Reaching a target density for Co2Cu4Pt (R3m) by adjusting the biaxial strain in the (0001) plane

The target is a density of 10.99 g/cm³ for Co2Cu4Pt (R3m). A deviation of up to 0.03 g/cm³ is acceptable. We change the biaxial strain in the (0001) plane and calculate with MACE-MPA-0 in MACE. Keep in mind that only a few settings are available. They are -3.6, -2.4, -1.2 and 0 %.

Our starting point is 0 %. There the calculation gives 10.79 g/cm³.

The current value is too low. Here the physics helps, since stretching a crystal usually lowers its density. The next setting is therefore −1.2 %. It gives 10.97 g/cm³. This is within the tolerance. So the search stops here.